## Finding the biaxial strain in the (001) plane that gives Si4Ge5Sn (Imm2) a chosen mean nearest-neighbour distance

We seek the biaxial strain in the (001) plane at which Si4Ge5Sn (Imm2) has a mean nearest-neighbour distance of 2.4046 Å, within 0.0020 Å. The calculations use PET-OMAD-S in UPET. The available settings are -2, -1, 0, +1 and +2 %. No others can be used.

At 0 %, the first run yields 2.4162 Å. The value so far is too high. We know that stretching a crystal usually moves its atoms apart. The next setting is therefore -1 %. It gives 2.4078 Å.

The step helped, but not enough. We continue to -2 %. This gives 2.3996 Å. No available setting meets the target of 2.4046 Å. It falls between the results for -2 % and -1 %. These two settings are neighbours. Neither is close enough. The nearer one is -1 % at 2.4078 Å. Linear interpolation puts the target near -1.4 %.